Target: a work function of 4.620 eV (tolerance 0.010 eV) for Mo2AsP (Pmn2_1), to be reached by adjusting the thickness of a film with (100) faces. Method PBEsol, code Quantum ESPRESSO. The choice of setting is restricted to 4.9, 6.5, 8.2 and 9.8 Å.

A first calculation at 8.2 Å yields 4.438 eV. This is below the target. One run does not show which way to go, so a second run is made at 9.8 Å. It gives 4.429 eV.

Wrong direction. The next run, at 4.9 Å, lies on the opposite side and yields 4.623 eV. At 4.9 Å, the result is 4.623 eV, which meets the target of 4.620 eV. This took three runs.